This section determines the strain along [11-20] under uniaxial stress at which the density of Sr2Au2AsP (P-6m2) reaches 7.82 g/cm³, within 0.01 g/cm³. The question is answered by calculations with r2SCAN in VASP. The set of permitted settings comprises -1.2, 0, +1.2 and +2.4 % and nothing beyond these.

At 0 %, the first run produces a value of 7.78 g/cm³.

It is known that stretching a crystal usually lowers its density. As the value at this stage is too low, the search proceeds to -1.2 %, which gives 7.82 g/cm³. The result is therefore close enough to the target of 7.82 g/cm³, and the search ends after two runs.